This entry tracks a search for the biaxial strain in the (001) plane that brings the minimum direct gap of LuTa2InO8 (P2) to 3.746 eV, within 0.006 eV, using LDA calculations in the unnamed plane-wave code. Calculations are available only at the following settings: -1.5, 0, +1.5 and +3 %.

The first run, at 0 %, gives 3.783 eV. The value is above the target. With only one point the direction is not yet known, so we tried -1.5 % next and got 3.799 eV. A straight-line estimate through the last two runs lands at about +3.5 %. Since +3 % is the nearest available setting, that was run next, giving 3.679 eV.

The results at 0 % and +3 % fall on either side of the target. A run at +1.5 %, in between, gives 3.749 eV. That is close enough to the target of 3.746 eV, and the search ends. To hit 3.746 eV exactly, interpolation between the runs suggests a setting of about +1.56 %.